Find, with PBEsol in VASP, the biaxial strain in the (001) plane that gives SiO2 (I-42d) a volume per atom of 15.1 Å³ within 0.1 Å³. Only the settings -2, -1, 0, +1 and +2 % are available for runs.

First, at −2 %, the result is 14.8 Å³. So far the value is too low, and stretching a crystal usually gives it more volume. This points to 0 %, giving 15.3 Å³. The last two runs, joined by a straight line, point to about −0.8 %. At −1 %, the closest available, the result is 15.1 Å³. This is within the tolerance of the target, so the search ends.